The volume per atom of BaZrN2 (P4/nmm) depends on the pressure. We look for the setting that gives 17.4 Å³, within 0.1 Å³. Each run uses PET-OMat-S in UPET. We can run the calculation only at 0, 4, 8, 12 and 16 GPa.

The first run, at 12 GPa, gives 16.9 Å³. Here pressure lowers the volume per atom. Our result is too low, so 4 GPa is the sensible next step. It yields 17.9 Å³. The linear estimate from the last two runs is about 8.0 GPa. The nearest setting we can use is 8 GPa. The result is 17.4 Å³. This meets the target. At 8 GPa the value is 17.4 Å³, close enough to 17.4 Å³. The search takes three runs.

The table below gives the runs in the sequence they were made.

\begin{tabular}{lr}
\hline
pressure (GPa) & volume per atom (Å³) \\
\hline
12 & 16.9 \\
4 & 17.9 \\
8 & 17.4 \\
\hline
\end{tabular}